**Search over strain along [001] under uniaxial stress for a target uniaxial stress in Fe3CoNiPd (Amm2)**

We want to know the strain along [001] under uniaxial stress at which Fe3CoNiPd (Amm2) has a uniaxial stress of 1.203 GPa, to within 0.100 GPa. The runs below were done with MACE-MPA-0 in MACE 0.3.16. Results can be looked up for the settings -1.5, -0.75, +0.75 and +1.5 %, but not for any intermediate setting.

Starting at −0.75 %, we obtain −0.562 GPa. At this point the result is too low. It is known that more stretching needs more tensile stress. The search therefore continues with +0.75 %, and the value becomes 0.566 GPa. The last two runs, joined by a straight line, point to about +1.60 %. The nearest available setting is +1.5 %. It gives 1.174 GPa. With this result the target of 1.203 GPa is met, and the search ends.